At what thickness of a film with (0001) faces does Te (P3_121) reach a work function of 4.581 eV, to within 0.020 eV? Calculations with PBE in GPAW 26.7.0 answer this. The runs are restricted to 4, 9.9, 15.9 and 21.8 Å. No other settings can be used.

At 21.8 Å, the first value obtained is 4.720 eV. The first run used the setting at one end of the range, and its value came out too high. That leaves only the settings on one side, so 15.9 Å is tried next. It gives 4.625 eV. That was a move in the right direction, though not far enough, so we go on to 9.9 Å, which gives 4.574 eV. That is close enough to the target of 4.581 eV, and the search stops after three runs.